# Choosing the biaxial strain in the (100) plane at which MgGeO3 (Cmcm) attains a required density

For MgGeO3 (Cmcm), which biaxial strain in the (100) plane gives a density of 5.037 g/cm³, within 0.008 g/cm³? We answer this with calculations in LAMMPS, using rigid-ion Morse. Runs are possible at -1, -0.5, 0, +0.5 and +1 % and at no other settings.

The first run, at +0.5 %, gives 5.082 g/cm³. The value so far is too high. Since stretching a crystal usually lowers its density, the next setting to try is +1 %, which gives 5.041 g/cm³. The value lies inside the tolerance, so the search finishes with two runs.